The target is an effective electron mass of 0.667 mₑ for Hf3Si3N8 (Imm2), with a tolerance of 0.010 mₑ. The setting varied is pressure, and each point is calculated with PBEsol in SIESTA. The geometries come from a prior relaxation with r2SCAN. No settings other than 0, 4, 8 and 16 GPa can be run.

The search begins at 16 GPa, with a result of 0.807 mₑ. Too high a value from the first run, made at the outermost setting, leaves one side to search. Running 8 GPa next yields 0.713 mₑ. A linear estimate from the last two points gives about 4.1 GPa. The closest setting available, 4 GPa, gives 0.670 mₑ. The tolerance is met, and the search concludes.